## The strain along [0001] under uniaxial stress at which LuAuGe (P6_3mc) attains a chosen transverse strain

We next determine the strain along [0001] under uniaxial stress that gives LuAuGe (P6_3mc) a transverse strain of -0.11 %, within 0.02 %, through a series of PBE calculations in VASP. Runs are available at -1, -0.5, +0.5 and +1 % and at no other settings.

A first run at +1 % returns -0.21 %. The value so far is too low. Since a crystal that is stretched in one direction usually shrinks across it, the next run moved to -0.5 %, which gave 0.10 %. A straight line through the last two runs reaches the target at about +0.52 %. The nearest available setting is +0.5 %, which gives -0.10 %. This is close enough to -0.11 % to satisfy the tolerance, and the search stops at this point.

All of the runs described above are summarised in the following table, in chronological order.

| strain (%) | transverse strain (%) |
|---|---|
| 1 | -0.21 |
| -0.5 | 0.10 |
| 0.5 | -0.10 |